For Mo4Se7S (P3m1), the biaxial strain in the (0001) plane giving a density of 6.96 g/cm³ within 0.01 g/cm³ is sought through PET-OMat-S+D3(BJ) calculations in UPET. The accessible settings are limited to -1.5, -1, -0.5 and 0 %.

A first calculation at 0 % returns 6.89 g/cm³. At this stage the result is too low. It is known that stretching a crystal usually lowers its density. The search therefore moves to -0.5 %, which yields 6.94 g/cm³. Since the previous step did not go far enough, -1 % is tried and returns 6.99 g/cm³. Since neither -1 % nor -0.5 % gives a result within the tolerance, no setting is found, even though these neighbours bracket the target of 6.96 g/cm³. The closest is -0.5 %, at 6.94 g/cm³. By linear interpolation, the target corresponds to about -0.70 %.